This section determines the pressure at which K2CdHgCl6 (P4/mmm) has a volume per atom of 26.13 Å³, within 0.10 Å³, using PBEsol in VASP. At present, runs can be set up at 0, 1.5, 3 and 4.5 GPa only.

At 0 GPa, the first run gives 28.08 Å³. It is known that pressure lowers the volume per atom. As the current value is too high, the next setting is 1.5 GPa, and it gives 27.01 Å³. The last two runs, joined by a straight line, point to about 2.7 GPa. Taking the nearest setting, 3 GPa, gives 26.14 Å³. Since the result falls within the tolerance of the target, the search ends.